**Finding the biaxial strain in the (0001) plane that gives WSe2 (P6_3/mmc) a target strain normal to the plane**

The target is a strain normal to the plane of −0.765 % (within 0.080 %) for WSe2 (P6_3/mmc). Calculations with PBE+D3(BJ) in GPAW locate the required biaxial strain in the (0001) plane. Runs are available at -2, -1, +1 and +2 % and at no intermediate values.

We start at +1 % and obtain −0.379 %. At this stage the result is too high. It is known that a crystal that is stretched in a plane usually gets thinner across it. The search therefore moves to +2 %, which yields −0.747 %. This lies within the tolerance of the target, so the search ends after two runs.